Which biaxial strain in the (001) plane gives NbIr2BiS8 (Pmn2_1) a strain normal to the plane of 0.915 %, within 0.200 %? Runs with r2SCAN+D3(BJ) in the unnamed plane-wave code settle it. The search is limited to -2, -1, +1 and +2 %, as runs at other settings are not possible.

At +1 % the result is -0.944 %. The current value is too low. It is known that a crystal that is stretched in a plane usually gets thinner across it. This points to -2 %, and the run there gives 1.767 %. The last two results, joined by a straight line, hit the target at about -1.1 %. A run at -1 %, the nearest setting, gives 0.850 %. Close enough to the target. Search finished after three runs.